Our goal is an energy above the bulk of 0.857 J/m² for WTeS (R3m), within 0.008 J/m², and the setting we can change is the number of layers. We find it by running PBE+D3(BJ) calculations in GPAW 26.7.0. The settings available to us are limited to 1, 2, 3 and 4 layers, so the search has to stay within these values.

As a starting point we choose 2 layers, and the calculation gives 0.800 J/m². We are too low so far. A single run does not show which way to go, so a second run at 3 layers is needed. It gives 0.857 J/m². With 0.857 J/m² at 3 layers, we have met the target of 0.857 J/m². The search took two runs.